**Matching a prescribed effective hole mass within crystals that contain selenium**

Calculations with r2SCAN+rVV10 in the unnamed code, carried out for one candidate at a time, are used to find which of 12 crystals that contain selenium has an effective hole mass of 0.934 mₑ within 0.090 mₑ. Earlier calculations give the minimum direct gap of each candidate, as listed in the following table.

| candidate | structure | minimum direct gap (eV) |
|---|---|---|
| H8Se3C16 | P2_12_12_1 | 2.887 |
| HgSnPb4Se6 | P-3m1 | 0.416 |
| Cu2Bi2SeSO2 | P4mm | 0.831 |
| Se2C | Pnma | 2.393 |
| ZnSeO4 | I4_1/a | 3.208 |
| W3Te5Se | Cm | 1.146 |
| GeSe2 | P6_222 | 0.470 |
| H4SeC7 | Pbca | 2.683 |
| W3MoSe8 | P-6m2 | 1.322 |
| As2Te2Se | R-3m | 0.651 |
| Zn5CdTe3Se3 | P3m1 | 0.516 |
| WMo3SeS7 | P3m1 | 1.190 |

In earlier work on crystals that contain selenium, crystals with a larger minimum direct gap were mostly found to have a larger effective hole mass. The search uses this tendency to select candidates.

The first candidate is As2Te2Se, with an effective hole mass of 0.253 mₑ. This is too low, so a crystal with a larger minimum direct gap is taken next: WMo3SeS7, whose minimum direct gap is 1.190 eV. It gives 1.019 mₑ. This crystal thus meets the target of 0.934 mₑ within the tolerance and ends the search after two runs.